### Among crystals of four elements: a crystal with a target band gap

For 11 crystals of four elements, a band gap of 3.17 eV is sought, within 0.08 eV. One candidate at a time is calculated, using WC in GPAW 26.7.0. The crystal structures were relaxed beforehand with PBEsol. This is a different method. The table below gives the known mean atomic mass of every candidate.

```
candidate,structure,mean atomic mass (u)
CaTi2PbO6,P4/mmm,44
Cd5HgTeSe5,P3m1,107
InAg5AsO6,P312,63
TiAl2GaO6,R3,27
Mg4SiSnO8,F-43m,27
MnFeCo3Ni3,P-4m2,58
ScFeBi2O6,R3,61
MgCdSn2As4,I-4,84
Zn6Te3Se2S,Pm,80
MgZn4Cd3O8,P3m1,47
BaSrTi2O6,Amm2,42
```

For crystals of four elements, earlier results indicate that a higher mean atomic mass mostly goes with a smaller band gap. The candidates are chosen with this in mind.

The first candidate is Zn6Te3Se2S. Its band gap comes out as 0.92 eV. The result is too low. A lower mean atomic mass is therefore sought. Mg4SiSnO8 is chosen (27 u), and it gives 3.13 eV. This is the crystal that was looked for, and the search ends.